A search over nitrogen-doped crystals for a target gap between filled and empty levels

Among 10 nitrogen-doped crystals, which one has a gap between filled and empty levels close to 0.635 eV? We accept anything within 0.030 eV. Each run is a PBEsol calculation in the unnamed code. We start from what earlier calculations give us. That is the change in volume per atom of every candidate, listed below.

| candidate | crystal structure | defect | change in volume (%) |
|---|---|---|---|
| Sr2TiGeO6 | Fm-3m | N-doped, cell of 40 atoms | 0.6 |
| Ta3NbO10 | Amm2 | N-doped, cell of 28 atoms | 1.6 |
| HfSiC2 | Cm | N-doped, cell of 32 atoms | −2.0 |
| Mg2ZnCdO4 | P4/mmm | N-doped, cell of 32 atoms | −0.4 |
| TaAlO4 | C2/m | N-doped, cell of 36 atoms | 0.6 |
| Na2SO4 | Fddd | N-doped, cell of 28 atoms | 1.1 |
| MgZn3O4 | Cm | N-doped, −2.4% biaxial strain in the (11-20) plane, cell of 32 atoms | 0.6 |
| ZnSe2O5 | Pbcn | N-doped, cell of 32 atoms | 0.2 |
| Nb2O5 | C2/c | N-doped, cell of 28 atoms | 0.9 |
| Zr2HfTiO8 | P2 | N-doped, cell of 48 atoms | 0.4 |

Here is a rule of thumb for nitrogen-doped crystals. When the change in volume per atom is larger, the gap between filled and empty levels is mostly larger, too. Earlier results support this, and we use it to choose.

The search begins with N-doped HfSiC2. Its gap between filled and empty levels is 0.000 eV.

Too low. We move to N-doped Mg2ZnCdO4, whose change in volume per atom is larger at −0.4 %. That gives 0.000 eV.

We fell short. So we pick N-doped Ta3NbO10, which has a larger change in volume per atom of 1.6 %. The result is 0.631 eV.

That is close enough to the target. This crystal is the one, and it took three runs to find.